**Finding the pressure that gives AlCuAg (P3m1) its target density**

At which pressure does the density of AlCuAg (P3m1) hit 7.76 g/cm³, within 0.02 g/cm³? We find out by running PBEsol calculations in SIESTA. The settings available for runs are 0, 3, 6 and 9 GPa, and only those.

The first run, at 0 GPa, gives 7.57 g/cm³. So far the result is too low. We know that pressure raises the density, so that points to 3 GPa as the next setting. It gives 7.75 g/cm³. The search ends here, since this is within the tolerance. Total: two runs.